Calculations with PBE in VASP are used to determine the biaxial strain in the (0001) plane at which Mg3ZnO4 (R-3m) has a volume per atom of 9.29 Å³, to within 0.02 Å³. No settings other than -3, -2, -1 and 0 % were considered in the runs.

A first calculation at 0 % gives a value of 9.74 Å³. The current value is too high, and the physics offers a clear guide here: stretching a crystal usually gives it more volume. Following this, the search turns to -2 %, where the value is 9.44 Å³. The last two runs, joined by a straight line, point to roughly -3.0 %. At -3 %, the closest setting available, the value is 9.29 Å³. The target is reached at -3 %, where the value is 9.29 Å³.